Biaxial strain in the (001) plane required for a given product of resistivity and mean free path in LaS (rock salt)

The search determines the biaxial strain in the (001) plane at which the product of resistivity and mean free path of LaS (rock salt) reaches 11.321 ×10⁻¹⁶ Ω m² to within 0.030 ×10⁻¹⁶ Ω m², using PBEsol calculations in GPAW 26.7.0. Results are available solely for 0, +1, +2 and +3 %.

The search starts at 0 %, with 10.933 ×10⁻¹⁶ Ω m².
A value below the target at the outermost setting leaves settings on one side only. The next, +1 %, yields 11.103 ×10⁻¹⁶ Ω m².
A linear estimate places the target at about +2.3 %. The run at the nearest setting, +2 %, yields 11.337 ×10⁻¹⁶ Ω m².
This is within the tolerance of the target, and the search ends.

All runs are summarized below in the order in which they were carried out.

| strain (%) | resistivity × mean free path (×10⁻¹⁶ Ω m²) |
|---|---|
| 0 | 10.933 |
| 1 | 11.103 |
| 2 | 11.337 |